## Selection of a crystal by density from crystals that contain ruthenium

We screen 9 crystals that contain ruthenium for a density of 17.1 g/cm³, within 0.4 g/cm³, calculating one candidate after another with PW91 in Quantum ESPRESSO.

Known values of the mean atomic mass for the candidates:

```
candidate,structure,mean atomic mass (u)
InRu,CsCl type,107.94
RuSi,CsCl type,64.58
HfRuN,P3m1,97.86
RuSi2,fluorite,52.41
Al2Ru3Si,P-3m1,64.21
ScRu,CsCl type,73.01
RuOs,P-3m1,145.65
Ru2N,R-3m,72.05
RuOs,WC type,145.65
```

For crystals that contain ruthenium, earlier results show mean atomic masses and densities rising together in most cases, and the choice of candidates follows this.

First, HfRuN is calculated: 12.0 g/cm³. The result is too low. Next is RuOs (WC type), whose mean atomic mass is higher (145.65 u), giving 17.2 g/cm³. With the target of 17.1 g/cm³ met within tolerance, this crystal ends the search. In total, two runs were made.